The task is to find the biaxial strain in the (0001) plane at which TiPt6Si2 (P-6) has a volume per atom of 14.972 Å³, to within 0.010 Å³. The calculations use rSCAN in VASP 6.6.1. The choice of settings is limited to -3, -2, -1 and 0 %.

At -3 %, the first calculation yields 14.849 Å³. It is known that stretching a crystal usually gives it more volume. The value so far is too low, so the next run uses -1 %, with a result of 14.940 Å³. A straight line through the last two points hits the target at about -0.3 %. At 0 %, the closest available, we obtain 14.993 Å³. Between the neighbouring settings -1 % and 0 % the result passes the target of 14.972 Å³, yet neither falls within the tolerance. The closer one is 0 %, at 14.993 Å³. By linear interpolation the target would be reached at about -0.4 %.